In this exercise we ask at which share of Bi replaced by Sb the lattice parameter a of Li2AgBi (F-43m) reaches 6.795 Å, within 0.010 Å. We answer it with MACE-MPA-0 calculations in MACE. Only the settings 0, 25, 75 and 100 % are open to us, so we work with these.

The first run, at 100 %, gives 6.620 Å. We began at one end of the range and got a value below the target. The search can only continue in one direction now. Trying 75 % gives 6.670 Å. We moved in the right direction, just not far enough. The next run, at 25 %, gives 6.773 Å. Still short of the target after a step in the right direction. We try 0 %, further on, and get 6.826 Å. Settings 0 % and 25 % sit next to each other and bracket the target of 6.795 Å, but both results fall outside the tolerance. So there is no setting to report, only the closest one, 25 %, which gives 6.773 Å. Interpolating linearly between the two gives an estimate of about 15 %.